Which of 8 crystals that contain copper has a volume per atom of 14.012 Å³, to within 0.300 Å³? The volume per atom is calculated for one candidate after another with PBE in CP2K.

The mean atomic mass is already known for each candidate and is listed below.

| candidate | structure | mean atomic mass (u) |
|---|---|---|
| TiZnCu2Se4 | I-42m | 70 |
| LiCu3O2 | R-3m | 38 |
| NiCu2O4 | I4_1/a | 36 |
| Cu4Au | R-3m | 90 |
| Ti2AlCuO6 | R3 | 28 |
| CuAu | Pmmn | 130 |
| InCuAg | P3m1 | 95 |
| CuSe | rock salt | 71 |

For crystals that contain copper, earlier results indicate that volume per atom is mostly larger where mean atomic mass is higher. The search uses this to pick candidates. For the first candidate, Ti2AlCuO6, the volume per atom comes out at 10.075 Å³. Too low. Next is TiZnCu2Se4, whose mean atomic mass of 70 u is higher, with a result of 22.871 Å³. From the last two results, a straight line points to a mean atomic mass of about 41 u. Closest to that is LiCu3O2, with 38 u, which gives 13.224 Å³. With three runs completed, the search comes to an end without finding the wanted crystal. Both the results and the rule behind the search point to a mean atomic mass between 38 u and 70 u. Among the candidates not yet computed, none has a value in that interval. The best result remains LiCu3O2's, with 13.224 Å³.